Which pressure brings the Fermi velocity of TiRu (CsCl type) to 6.40 ×10⁵ m/s within 0.01 ×10⁵ m/s? PBE runs in VASP 6.6.1 decide it. The settings are limited to 0, 1.5, 3 and 4.5 GPa.

Run 1, at 0 GPa, gives 6.34 ×10⁵ m/s. With the first run at an end of the range and its value too low, only one direction is left. Running 3 GPa gives 6.46 ×10⁵ m/s. The last two points, joined by a straight line, give about 1.5 GPa. Closest available is 1.5 GPa, giving 6.40 ×10⁵ m/s. The target of 6.40 ×10⁵ m/s is met within tolerance, so the search stops here.